Which of the crystals of space group R3m that contain silicon has the density we want

We're looking through 12 crystals of space group R3m that contain silicon for a density of 6.732 g/cm³, with a tolerance of 0.200 g/cm³. The density of each candidate is calculated with PBE in VASP as we go. The table gives the mean atomic mass for all the candidates, known beforehand.

| candidate | mean atomic mass (u) |
|---|---|
| ZrSi7 | 35.98 |
| Ga2SiS | 49.90 |
| Si4N | 25.27 |
| SiB2 | 16.57 |
| BaGaSiCl | 67.65 |
| Nd3Si2I | 102.63 |
| Al3Si2F | 26.02 |
| Ta3Si3N | 91.59 |
| SiC | 20.05 |
| CrSiS | 37.38 |
| SiBBr | 39.60 |
| TaSi2 | 79.04 |

Because earlier results for crystals of space group R3m that contain silicon show a higher mean atomic mass mostly paired with a higher density, the mean atomic mass guides which candidate to try.

First up is SiBBr, at 3.617 g/cm³. Below the target. Next is TaSi2, whose mean atomic mass is higher at 79.04 u, giving 6.720 g/cm³. So the search is over, since this crystal is the one being looked for.